The density of LiCl (rock salt) is calculated at several values of biaxial strain in the (001) plane with r2SCAN in the unnamed plane-wave code, until it reaches 2.06 g/cm³ to within 0.01 g/cm³. Results can only be obtained for -2, -1, 0, +1 and +2 %.

Starting at 0 %, the result is 2.11 g/cm³. At this stage the result is too high. It is known that stretching a crystal usually lowers its density, so the search moved to +1 %, which gave 2.08 g/cm³. A straight line through the last two runs reaches the target at about +1.7 %. The nearest available setting is +2 %, which gives 2.05 g/cm³. The result is within the tolerance, and no further runs are needed.

Each calculation mentioned above appears in the following table, ordered as it was run.

| strain (%) | density (g/cm³) |
|---|---|
| 0 | 2.11 |
| 1 | 2.08 |
| 2 | 2.05 |